Using VASP 6.6.1 and PBEsol, we look for the share of I replaced by Br at which the calculated lattice parameter a of GeI2 (single layer) equals 4.030 Å, allowing a deviation of 0.010 Å. Keep in mind that runs are available only at 0, 37.5, 50, 75 and 100 %, so the answer has to be one of these values.

We begin with a run at 0 %, which gives 4.193 Å.
Since the first run already sat at an end of the range and came out too high, the search can only move the other way. 37.5 % gives 4.109 Å.
A linear estimate from the last two runs puts the target at roughly 73 %. The nearest setting available is 75 %, which gives 4.023 Å.
Since the value now falls within the tolerance, no further runs are needed, and the search finishes after three runs.

The following table gathers the runs just described, keeping the order in which they were done.

```
share replaced (%)  a (Å)
0                   4.193
37.5                4.109
75                  4.023
```